The question here is which of 9 crystals of space group Cmmm that contain silicon has a lattice parameter c of 3.834 Å, within 0.040 Å. We calculate the lattice parameter c one candidate at a time, with AM05 in SIESTA.

We already have the mean atomic mass of all candidates. Here it is:

```
candidate	mean atomic mass (u)
NbSiO4	31
HfSiO4	45
TiSi	38
TiSiO4	23
VSi	40
SnSiO4	35
ZrSiO4	31
HfSi	103
SiGeO4	27
```

Previous results for crystals of space group Cmmm that contain silicon show lattice parameter c mostly increasing with mean atomic mass, so the candidates are chosen with that in mind. First up is SiGeO4. The calculation gives a lattice parameter c of 2.809 Å. Too low, so we pick a candidate with a higher mean atomic mass. HfSi has 103 u and gives 3.819 Å. This crystal meets the target within the tolerance. The search took two runs in total.